Adjustment of biaxial strain in the (001) plane to reach a set density for CaLa2S4 (I-42d)

For CaLa2S4 (I-42d), the biaxial strain in the (001) plane giving a density of 4.778 g/cm³, to within 0.010 g/cm³, was sought through a series of calculations with PBEsol in the unnamed code. Calculations could be carried out only at -2, -1, 0, +1 and +2 %.

The first run, at -2 %, gave 4.848 g/cm³.

The result up to this point was too high. Because stretching a crystal usually lowers its density, the setting was changed to -1 %. This gave 4.784 g/cm³. The target of 4.778 g/cm³ was thereby met within the tolerance, and the search ended after two runs.